Which of 9 crystals that contain oxygen has a volume per atom of 12.748 Å³, within 0.200 Å³? The volume per atom is calculated with MS2 in VASP for one candidate at a time.

The table below lists each candidate together with its mean atomic mass, which is known beforehand.

```
candidate                  mean atomic mass (u)
MgSiO3 (R-3)                                 20
BaCrO3 (cubic perovskite)                    47
ZrO (P-62m)                                  54
ZrHfTi2O8 (P422)                             41
CeO2 (fluorite)                              57
HfSi2SnO8 (I-4m2)                            40
LuYO3 (P3m1)                                 62
BaCaZr2O6 (I-42m)                            46
SiGeO4 (Cmmm)                                27
```

The choice of candidates is guided by earlier results for crystals that contain oxygen, in which a higher mean atomic mass mostly coincides with a larger volume per atom.

1. The first candidate is ZrHfTi2O8, with a volume per atom of 10.417 Å³.
2. Because the result is too low, CeO2 is calculated next. Its mean atomic mass of 57 u is higher, and it yields 13.227 Å³.
3. From a linear estimate, the target corresponds to a mean atomic mass of about 54 u. The search continues with ZrO, whose mean atomic mass of 54 u is nearest, and obtains 12.801 Å³.

The result for ZrO, 12.801 Å³, lies within the tolerance, which ends the search after three runs.